Setting the volume per atom of Au2AsPO8 (C2): a search over biaxial strain in the (001) plane

Calculations with SevenNet-l3i5 in SevenNet determine the biaxial strain in the (001) plane at which Au2AsPO8 (C2) has a volume per atom of 15.89 Å³, to within 0.01 Å³. Runs are available only at 0, +0.5, +1 and +1.5 %.

Run 1 at +1 % yields 16.07 Å³.

The value is too high. Since stretching a crystal usually gives it more volume, the next setting is +0.5 %, which gives 15.98 Å³.

A straight line through the last two runs reaches the target at about 0.00 %. The nearest available setting, 0 %, gives 15.88 Å³.

This meets the target of 15.89 Å³ within tolerance, so no further runs are needed.